**Determination of the biaxial strain in the (110) plane at which Sc3V3Tl2C2 (P-4m2) attains a specified in-plane stress**

Which biaxial strain in the (110) plane gives Sc3V3Tl2C2 (P-4m2) an in-plane stress of 1.1 GPa, to a tolerance of 0.2 GPa? Runs with PBE in VASP settle the question. Calculations are available at the following settings only: -1, -0.5, +0.5 and +1 %.

The first calculation, at +1 %, yields 2.4 GPa. It is known that more stretching needs more tensile stress. With the current value too high, the appropriate next setting is therefore −0.5 %, giving −1.3 GPa. The straight line through the two most recent results meets the target at about +0.47 %. The nearest possible setting is +0.5 %, and it gives 1.2 GPa. The result meets the target within the tolerance, and the search stops here, after three runs.